Reaching a target volume per atom in CeCu2Si2 (I4/mmm) by adjusting the pressure

Using MACE-MPA-0 in MACE, we look for the pressure that brings the volume per atom of CeCu2Si2 (I4/mmm) to 15.5 Å³, with a tolerance of 0.1 Å³. The available settings are limited to 0, 4, 8 and 12 GPa.

At 12 GPa, the first calculation yields 15.1 Å³.

Our current value is too low, and pressure lowers the volume per atom. The search therefore moves to 4 GPa, which gives 15.9 Å³.

From a straight line through the previous two runs, the estimate is about 8.0 GPa. The next run is at 8 GPa, as near to it as we can get, giving 15.5 Å³.

This lies within the tolerance around the target of 15.5 Å³, and the search stops after three runs.